## Matching a given maximum zone-centre phonon frequency without LO shift among crystals of space group P-6m2

The maximum zone-centre phonon frequency without LO shift of 12 crystals of space group P-6m2 is calculated one candidate at a time, with vdW-DF-cx in SIESTA, until one comes within 20.00 cm⁻¹ of 567.74 cm⁻¹. Earlier calculations give the following values of mean nearest-neighbour distance for the candidates.

```
candidate  mean nearest-neighbour distance (Å)
NbPBr                                     2.59
AlAsPN                                    2.22
Ni2PI                                     2.44
HfWN2                                     2.19
ZnFeO2                                    2.00
GaInS2                                    2.46
AlBSbN                                    2.02
ZnSiN2                                    1.82
VInP2Br2                                  2.62
MgCuO2                                    2.02
Al2CuAgO4                                 1.93
ZnGeN2                                    1.89
```

Among crystals of space group P-6m2, earlier calculations indicate that those with a larger mean nearest-neighbour distance generally have a lower maximum zone-centre phonon frequency without LO shift, and the selection was made on this basis. ZnGeN2 is calculated first and gives 660.99 cm⁻¹. This result is too high, so a crystal with a larger mean nearest-neighbour distance is taken next: AlBSbN, with 2.02 Å. It gives 913.91 cm⁻¹. For AlBSbN, the value departs from the target against the expected trend. This shows that other factors besides the mean nearest-neighbour distance play a part. The search continues. Since the result is too high, GaInS2 is chosen next for its larger mean nearest-neighbour distance of 2.46 Å. Its calculated value is 340.78 cm⁻¹. By a straight line through the last two points, the target corresponds to a mean nearest-neighbour distance of about 2.29 Å. AlAsPN, with 2.22 Å, is the closest of the remaining crystals and gives 461.91 cm⁻¹. The value falls short of the target. The next candidate therefore has a smaller mean nearest-neighbour distance: HfWN2, at 2.19 Å, which gives 580.16 cm⁻¹. This crystal is therefore the one sought.